Runs with PBE in VASP determine at which biaxial strain in the (0001) plane the density of Co2Cu2Ag (R-3m) comes to 9.003 g/cm³, within 0.020 g/cm³. The settings open to calculation are -1.2, 0, +1.2 and +2.4 %, and no others.

A first run at +2.4 % yields 8.857 g/cm³.

The value so far is too low. Since stretching a crystal usually lowers its density, the next run uses +1.2 %, which gives 8.992 g/cm³. This is within the tolerance. The search is complete after two runs.